Crystals of the NiAs type: selection by lattice parameter a

This search covers 9 crystals of the NiAs type. The target is a lattice parameter a of 3.8125 Å, within 0.0300 Å, calculated with PW91 in GPAW for one candidate at a time.

The following table lists the mean atomic mass of each candidate, which is already known.

| candidate | mean atomic mass (u) |
|---|---|
| NiSb | 90 |
| GaN | 42 |
| YTe | 108 |
| CuSn | 91 |
| NiTe | 93 |
| LuTe | 151 |
| ZrC | 52 |
| ZnSe | 72 |
| GaSe | 74 |

For crystals of the NiAs type, previous results indicate that the lattice parameter a is mostly larger where the mean atomic mass is higher. Candidates are chosen accordingly. The search begins with CuSn. Its lattice parameter a is calculated as 4.1924 Å. As the value is above the target, ZrC is tried next, having a lower mean atomic mass (52 u). It yields 3.3732 Å. The value lies below the target. The next candidate has a higher mean atomic mass: NiSb, at 90 u, which gives 3.9648 Å. By a linear estimate from the last two results, the target corresponds to a mean atomic mass of about 80 u. The nearest remaining candidate is GaSe, at 74 u. It gives 3.8293 Å. With the target at 3.8125 Å, this result is close enough, and the search concludes with this crystal.